**Screening crystals that contain palladium by maximum zone-centre phonon frequency without LO shift**

We have 15 crystals that contain palladium. We want one whose maximum zone-centre phonon frequency without LO shift is 211 cm⁻¹, give or take 6 cm⁻¹. Candidates are calculated one by one with PBE in SIESTA 5.4.2. The mean atomic mass of each candidate is known in advance. Here it is.

| candidate | structure | mean atomic mass (u) |
|---|---|---|
| YPd3Ge | P4mm | 96 |
| ZnAlPd | half-Heusler | 66 |
| Li3Pd | Cu3Au type | 32 |
| ScPdSb | half-Heusler | 91 |
| FePd | P4/mmm | 81 |
| MgPd | CsCl type | 65 |
| PdPt | P4/mmm | 151 |
| Fe3Pd | Cu3Au type | 68 |
| ScPd3 | Cu3Au type | 91 |
| Mg2AgPd | P4/mmm | 66 |
| SrPd2 | cubic Laves | 100 |
| MnFePd2 | P4/mmm | 81 |
| PdPtSi | half-Heusler | 110 |
| ZnPd | P4/mmm | 86 |
| AuPd | CsCl type | 152 |

Among crystals that contain palladium, a higher mean atomic mass mostly goes with a lower maximum zone-centre phonon frequency without LO shift. We use this to choose the next candidate.

Start with ZnPd. The calculated maximum zone-centre phonon frequency without LO shift is 173 cm⁻¹.

Too low. The next candidate should have a lower mean atomic mass. We take Fe3Pd (68 u), which gives 293 cm⁻¹.

Too high. The next candidate should have a higher mean atomic mass. We take FePd (81 u), which gives 215 cm⁻¹.

The search ends here. This crystal is the one.